This page records a search among 13 crystals that contain gallium for a mean nearest-neighbour distance of 2.52 Å, within 0.02 Å. Each candidate is calculated in turn with PET-OMat-S in UPET.

The table below gives the known mean atomic mass of every candidate.

\begin{tabular}{lr}
\hline
candidate & mean atomic mass (u) \\
\hline
Al3Ga2As2P3 (R3m) & 46.32 \\
Al4GaIr5 (P4/mmm) & 113.88 \\
Ga2RhRu (P4/mmm) & 85.86 \\
AlGa2As2N (Pm) & 55.05 \\
AlGaH6 (Imma) & 12.84 \\
Al5GaAs6 (Cm) & 54.51 \\
Ca4LiGaAs4 (Cm) & 53.67 \\
Ga2SeS (Pmn2\_1) & 62.62 \\
GaIn5P6 (P3m1) & 69.14 \\
GaMo4Te8 (F-43m) & 113.41 \\
Ga4BAs5 (R3m) & 66.43 \\
Ga3Pt2 (P-3m1) & 119.87 \\
AlGaTeS2 (Pmm2) & 57.69 \\
\hline
\end{tabular}

Among crystals that contain gallium, a higher mean atomic mass has mostly been found together with a larger mean nearest-neighbour distance in earlier results. The choice of the next candidate was guided by this.

First, AlGaH6 is tried, giving 1.74 Å.

The value lies below the target, and a candidate with a higher mean atomic mass is taken: GaMo4Te8 (113.41 u), which gives 2.65 Å.

With the result above the target, Ga2RhRu is calculated next, as its mean atomic mass of 85.86 u is lower. This yields 2.62 Å.

Too high a value is found, so the search moves to a lower mean atomic mass. For GaIn5P6, with 69.14 u, 2.53 Å is obtained.

With this, the sought crystal is found, and no further candidates were calculated.